Target: a density of 3.98 g/cm³ for CsI (rock salt), within 0.02 g/cm³. The biaxial strain in the (001) plane is varied. Runs use PBEsol in GPAW 26.7.0. Runs are available only at -3, -1.5, 0, +1.5 and +3 %.

Run 1 at 0 % gives 3.86 g/cm³.

So far the value is too low. The search moves to -3 % because stretching a crystal usually lowers its density. Result: 4.08 g/cm³.

By a straight line through the last two results, the target lies near -1.6 %. So the next run is at -1.5 %. It gives 3.97 g/cm³.

That is close enough to 3.98 g/cm³. Search done after three runs.